Target: a lattice parameter c of 3.208 Å for ZrHf3N4 (Cmmm), within 0.001 Å. Setting: pressure. Method: PBE in VASP 6.6.1. For this, the options are 0, 1.5, 3 and 6 GPa, with nothing outside that list.

The first run, at 0 GPa, gives 3.216 Å.

So far the result is too high, and pressure usually shortens the lattice parameters. That points to 1.5 GPa, and the run there gives 3.210 Å.

Still not far enough, although the direction was right. At 3 GPa, the result is 3.205 Å.

Between 1.5 GPa and 3 GPa, two adjacent settings, the result passes 3.208 Å, yet neither one lands within tolerance. The nearest is 1.5 GPa, giving 3.210 Å. A linear estimate places the crossing near 2.1 GPa.

Below is a summary of all runs, in the same order in which they were carried out.

| pressure (GPa) | c (Å) |
|---|---|
| 0 | 3.216 |
| 1.5 | 3.210 |
| 3 | 3.205 |